The aim is to find, among 9 films that contain gallium, one with an ionisation energy of 5.8 eV, to within 0.1 eV. Candidates are calculated one after another with LAK, using VASP. Before these calculations, the structures had been relaxed with PBE. The band gap of each candidate is known from earlier calculations:

```
candidate,crystal structure,film,band gap (eV)
Ga2In3As5(100),I-4m2,6.4 Å,0.7
Al3Ga3Bi2SbAs3(010),Cm,12.8 Å,0.9
Al3Ga2As5(11-20),R3m,8.1 Å,1.6
AlGaIn2As4(010),Cm,10.5 Å,1.4
Ga3B2N5(110),–,"8 Å, B at the surface",1.5
CaGaGeH(11-20),P3m1,8.3 Å,0.8
GaP(110),zinc blende,7.8 Å,1.8
AlGaO3(100),C2/m,5.9 Å,3.7
GaIn4Sb3As2(11-20),R3m,9.0 Å,1.0
```

Among films that contain gallium, a larger band gap has mostly gone with a higher ionisation energy in earlier results. The search uses this to pick candidates.

1. First calculated: GaIn4Sb3As2(11-20), giving 4.9 eV.
2. Below the target. Next is GaP(110), with a band gap of 1.8 eV, which is larger. The calculation gives 5.8 eV.

The result is within the tolerance. This is the crystal we were searching for.